Which biaxial strain in the (11-20) plane gives CuScO2 (R-3m) a band gap of 2.296 eV, within 0.020 eV? We find out by calculation with PBEsol in SIESTA 5.4.2. Only the settings 0, +1.5, +3 and +4.5 % are open to us.

The search starts at +1.5 %, which gives 2.214 eV.

We are below the target. To learn the direction, a second run is needed. At +4.5 % it gives 1.948 eV.

By a linear estimate, the target lies at about +0.6 %. The nearest setting available is 0 %, which yields 2.286 eV.

This falls within the tolerance. No further runs are needed.